**Which biaxial strain in its plane gives WMoTe4 (single layer) the wanted mean nearest-neighbour distance**

This entry records a search over biaxial strain in its plane for WMoTe4 (single layer). The target is a mean nearest-neighbour distance of 2.7598 Å, within 0.0010 Å, and each run is a Stillinger-Weber calculation in LAMMPS. The available runs cover 0, +0.5, +1 and +2 % and nothing in between.

The run at +0.5 % comes out at 2.7375 Å. With the value too low, I used what is known from physics: stretching a crystal usually moves its atoms apart. That pointed me to +1 %, and the run gave 2.7450 Å.

A linear estimate gives about +1.99 %. The nearest available setting is +2 %, and there the value is 2.7594 Å. That is close enough, so no further runs were needed.